Tuning the mean nearest-neighbour distance of TiO2 (Fd-3m) through the biaxial strain in the (001) plane

Question: at which biaxial strain in the (001) plane does the mean nearest-neighbour distance of TiO2 (Fd-3m) reach 1.835 Å, within 0.001 Å? Calculations with PBE+U in SIESTA answer it. The only available settings are -1.5, 0, +1.5 and +3 %.

First run at +1.5 %: 1.843 Å. The current result is too high. This points to 0 %, because stretching a crystal usually moves its atoms apart, and the run at 0 % gives 1.839 Å. From the last two runs, a straight line points to about -1.5 %. Running at the nearest setting, -1.5 %, gives 1.836 Å. The result is within tolerance, which ends the search after three runs.